Adjustment of the pressure to reach a chosen lattice parameter c for Na5LiSe6 (P-62m)

At what pressure does the lattice parameter c of Na5LiSe6 (P-62m) reach 5.329 Å, to within 0.008 Å? This is answered with a series of LDA calculations in SIESTA 5.4.2. Runs are possible at 0, 1.5, 3, 4.5 and 6 GPa and at no other setting.

The search begins with a run at 4.5 GPa. The result is 5.346 Å.

At this point the result is too high. It is known that pressure usually shortens the lattice parameters, so the search moves to 6 GPa, obtaining 5.325 Å. That is within the tolerance of the target value, and no further runs are needed.